Calculations with PET-OMAD-S in UPET were used to determine at which biaxial strain in the (110) plane the density of La2PbS4 (I-42d) came to 6.271 g/cm³, within 0.007 g/cm³. Only the settings -2.4, -1.6, -0.8 and 0 % were available for the runs.

Starting at 0 %, the first result was 6.172 g/cm³. The result up to this point had been too low. As stretching a crystal usually lowers its density, -1.6 % lay on the side that should correct this, and it gave 6.269 g/cm³. Since this fell within the tolerance, the search stopped after two runs.